### Finding the pressure that gives PbSe (rock salt) a wanted bulk modulus

We want the bulk modulus of PbSe (rock salt) to come to 71.9 GPa, within 1.0 GPa, by changing the pressure. Calculations with PBE in Quantum ESPRESSO show when it does. The choice is limited to 0, 2, 4 and 6 GPa, the only settings at which runs can be made.

A first run at 0 GPa gives 47.0 GPa. The first result, taken at an end of the range, was too low. That leaves settings on one side only, so we go on with 2 GPa, which yields 55.6 GPa. A linear estimate from the last two runs points to about 5.8 GPa, so we run at 6 GPa, the closest setting, and get 71.7 GPa. That is close enough to 71.9 GPa, so we stop.